The aim is to find, among 15 crystals that contain lanthanum, one whose formation energy equals -0.647 eV/atom within 0.100 eV/atom. Candidates are calculated one at a time with r2SCAN+rVV10, using VASP 6.6.1.

The candidates and their known mean atomic mass are as follows.

| candidate | structure | mean atomic mass (u) |
|---|---|---|
| LaAgO3 | cubic perovskite | 58.96 |
| LaAlO3 | cubic perovskite | 42.78 |
| LaAu | CsCl type | 167.94 |
| LaScO3 | P3m1 | 46.37 |
| LaAlO3 | P3m1 | 42.78 |
| LaAuO3 | cubic perovskite | 76.78 |
| La3InN | Pm-3m | 109.11 |
| LaYO3 | P3m1 | 55.16 |
| LaPbBi2 | P4/mmm | 191.02 |
| LaScAl2O6 | P-3m1 | 33.38 |
| La2GeI2 | R-3m | 120.85 |
| LaPbPI2 | P-6m2 | 126.18 |
| La2GeBr2 | R-3m | 102.05 |
| LaNi2Ge2 | I4/mmm | 80.31 |
| LaZn | CsCl type | 102.14 |

Earlier results for crystals that contain lanthanum show that those with a higher mean atomic mass mostly have a higher formation energy. This guides the choice of candidates. We start with La2GeI2, which gives -1.656 eV/atom. The value is too low. We therefore turn to LaAu, whose mean atomic mass is higher at 167.94 u, and obtain -0.839 eV/atom. From the last two results, a linear estimate suggests a mean atomic mass of about 179.01 u. Among the remaining crystals, LaPbBi2 (191.02 u) is closest, and its value is -0.622 eV/atom. This matches the target of -0.647 eV/atom, so the search ends with this crystal.